At which biaxial strain in the (001) plane does the strain normal to the plane of Fe5Co2 (Fmmm) come to -1.394 %, within 0.200 %? The question is addressed by calculations with EAM, carried out in LAMMPS 22 Jul 2025. Because the runs were restricted to -2.4, -1.2, +1.2 and +2.4 %, intermediate settings are not considered here.

A first calculation is made at +2.4 % and gives -1.734 %. It is known that a crystal that is stretched in a plane usually gets thinner across it. With the current value too low, the search therefore continues at +1.2 %, where the result is -0.852 %. The target -1.394 % falls between the results for +1.2 % and +2.4 %, which are adjacent settings. Both miss the tolerance. Closest: +2.4 %, at -1.734 %. A straight line between the two results crosses the target near +1.9 %.